We look for a crystal with a density of 4.0 g/cm³, give or take 0.1 g/cm³, among 11 crystals of two elements. The density is computed for one candidate after another, with BEEF-vdW in VASP 6.6.1. The mean atomic mass of each candidate is known beforehand and is shown below.

| candidate | structure | mean atomic mass (u) |
|---|---|---|
| GaAs | wurtzite | 72.3 |
| HgS | zinc blende | 116.3 |
| FeI2 | CdI2 type | 103.2 |
| GaAs | zinc blende | 72.3 |
| TaSe2 | CdI2 type | 113.0 |
| HgSe | zinc blende | 139.8 |
| HgTe | zinc blende | 164.1 |
| PbS | rock salt | 119.6 |
| GaP | zinc blende | 50.3 |
| InAs | wurtzite | 94.9 |
| CdS | wurtzite | 72.2 |

In earlier results for crystals of two elements, the ones whose mean atomic mass is higher mostly have a density that is higher, so the mean atomic mass is a useful guide here. First up is HgTe, with a density of 7.1 g/cm³. The result is too high, so the next mean atomic mass should be lower. FeI2 has 103.2 u. It gives 4.9 g/cm³. The value lies above the target, and GaAs (zinc blende), whose mean atomic mass of 72.3 u is lower, is tried next. The result is 5.0 g/cm³. The step to GaAs (zinc blende) went against expectations and away from the target. The mean atomic mass alone does not decide the outcome, and we continue from here. Being too high, this points towards a lower mean atomic mass. The candidate GaP, with a mean atomic mass of 50.3 u, gives 4.0 g/cm³. This crystal meets the requirement, which finishes the search after four runs.